### Matching a wanted shear modulus within a set of crystals that contain titanium

The target is a shear modulus of 74.21 GPa, within 4.00 GPa. There are 13 crystals that contain titanium to choose from. Each is calculated in turn with PET-OMat-S in UPET 0.3.1.

Earlier calculations report the volume per atom for all candidates. The values are collected in the following table.

```
candidate   structure  volume per atom (Å³)
Ti3Al2W3          R32                  15.9
TiTaSi2          R-3m                  16.8
TiSnS4          P-4m2                  22.3
TiNbAl2Ru4       R-3m                  14.5
ZrTi3Nb2N6       P3m1                  10.5
Ti2Ta3C5         C2/m                  10.9
TiVMoN3          P3m1                   9.5
TiMo3           Fm-3m                  15.7
Mg2TiO4        spinel                  10.8
TiTaNb2N4        P4mm                  10.7
TiAl2Co3        P-3m1                  12.1
TiRuSi4          R-3m                  15.6
TiO2           P2_1/c                  10.0
```

Among crystals that contain titanium, a larger volume per atom mostly goes with a lower shear modulus. This follows from earlier results and guides the search.

1. We start with TiTaSi2, which gives 35.42 GPa.
2. The result is below the target. The next choice is TiAl2Co3, with a smaller volume per atom of 12.1 Å³. It gives 71.72 GPa.

This is the crystal we were looking for. No more candidates are needed.